At which pressure does the volume per atom of SiC (wurtzite) reach 10.07 Å³, to within 0.06 Å³? We answer this with PBE calculations in the unnamed plane-wave code. Runs are possible only at the following settings: -2, -1, 0, 0.9, 2.1, 4.5, 9, 15, 22.5 and 30 GPa.

The first run, at 0 GPa, gives 10.50 Å³. Because pressure lowers the volume per atom, a value that is too high calls for 9 GPa next. This run gives 10.10 Å³. That is within the tolerance, which ends the search after two runs.